This search goes through 10 crystals that contain aluminium to find an effective hole mass of 0.79 mₑ, within 0.05 mₑ. We calculate the effective hole mass with PBEsol in VASP 6.6.1 for one crystal at a time. The following table collects the band gap of the candidates, as earlier calculations give it.

```
candidate   structure  band gap (eV)
Al4GaAs3P2      I-4m2            1.4
BaAlGaH2O3      P-62c            2.7
VAlO4            Cmcm            3.1
Al4GaInP6        C222            1.5
TaNbAl2O8        Pnc2            3.0
LaLuAl2O6      P4/mmm            3.2
Sc2AlIn3N6       Pmm2            0.9
LaAl2BiO6    P4_2/mcm            2.8
Al4GaAs4P         R3m            1.2
Al2Ga6As7P       P3m1            0.6
```

Earlier results for crystals that contain aluminium show that those with a larger band gap mostly have a larger effective hole mass, and this guides the choice of the next candidate.

The first candidate, Al4GaAs4P, gives 0.23 mₑ. The value falls short, so the search moves to a larger band gap. BaAlGaH2O3, at 2.7 eV, returns 1.13 mₑ. The result lies above the target. We therefore turn to Al4GaInP6, whose band gap of 1.5 eV is smaller, and obtain 0.29 mₑ. The search ends here without a match. The results so far, together with the rule that guides the search, place the wanted crystal at a band gap between 1.5 eV and 2.7 eV, but none of the untried candidates falls in that range. The closest result is that of BaAlGaH2O3, at 1.13 mₑ.